I search 11 crystals that contain boron for a bulk modulus of 223 GPa, allowing 6 GPa. One candidate at a time, I compute the bulk modulus with PET-OMAD-S in UPET. For each candidate I already know the formation energy from earlier calculations:

```
candidate,structure,formation energy (eV/atom)
BaBC7,Amm2,-0.173
Hf3BC2,I4/mmm,-0.788
Al2GaInB2Sb6,C2,0.198
Ta3W3B2P2,Amm2,-0.486
Li3Zr2Ir3B,R3m,-0.408
Ga2BAs3,P3m1,-0.041
MgSc3B8,P6/mmm,-0.697
GaInB2N4,P3m1,-0.247
AlIn4BAs6,P3m1,-0.018
CaGeBH,P3m1,-0.385
B4Sb3As,P-43m,0.301
```

In earlier results for crystals that contain boron, the bulk modulus is mostly lower when the formation energy is higher. This tells me which candidate to try.

I start with B4Sb3As, whose bulk modulus comes out as 106 GPa.

To bring the value up I need a lower formation energy, so I calculate GaInB2N4 (-0.247 eV/atom) and find 216 GPa.

A linear estimate from the last two results gives a formation energy of about -0.282 eV/atom. The closest remaining candidate is CaGeBH (-0.385 eV/atom), which yields 81 GPa.

This is against the rule of thumb: CaGeBH lies further from the target. Other factors besides the formation energy matter, so I keep searching. Since that falls short, I pick Hf3BC2, with the lower formation energy of -0.788 eV/atom. Its result is 220 GPa.

That matches the target of 223 GPa within the tolerance, so I stop here.